The mean nearest-neighbour distance of SrSiO3 (cubic perovskite) should come to 1.950 Å, within 0.002 Å. The pressure that achieves this is sought with SG4 in VASP. The available settings are 0, 5, 10 and 15 GPa, and nothing in between can be run.

At 0 GPa, the first result is 1.979 Å. Current value: too high. It is known that pressure usually brings the atoms closer together. Accordingly, 5 GPa comes next and gives 1.964 Å. From the last two runs, a linear estimate gives roughly 9.7 GPa. 10 GPa is the nearest setting on offer, and it yields 1.951 Å. Close enough to 1.950 Å. The search stops after three runs.